# Finding the biaxial strain in the (0001) plane that gives Cd2TeSe (R3m) a chosen minimum direct gap

The question is this. At what biaxial strain in the (0001) plane does the minimum direct gap of Cd2TeSe (R3m) reach 1.00 eV, within 0.01 eV? We answer it with HSEsol calculations in VASP. Before these calculations, each crystal structure had been relaxed with PBEsol. Bear in mind that the runs are limited to -3, -1.5, 0, +1.5 and +3 %.

At 0 %, the starting point, the value is 0.96 eV. This falls short of the target. One result alone does not show the direction, so the next run is at −1.5 %. It returns 0.92 eV. On a straight line through the last two results, the target lies at about +1.5 %. At +1.5 %, the nearest available setting, we get 1.00 eV. The result falls within the tolerance. No further runs are needed.